## The band gap of InTe (single layer) as a function of biaxial strain in its plane

We search for the biaxial strain in its plane that brings the band gap of InTe (single layer) to 2.20 eV, with a tolerance of 0.05 eV. Each run uses GLLB-SC in GPAW. Structure relaxation was done separately, with PBE, before these runs. The calculations can be set up for the following settings and no others: -2, -1, 0, +1 and +2 %.

The search begins at 0 %, with a result of 2.30 eV.

Too high, but a single point does not tell the direction. The second run, at +1 %, gives 2.06 eV. The target of 2.20 eV falls between the results for 0 % and +1 %. These are neighbouring settings, and no setting between them is available. Neither result is close enough. The nearest is 0 %, with 2.30 eV, and a straight line between the two results reaches the target at roughly +0.4 %.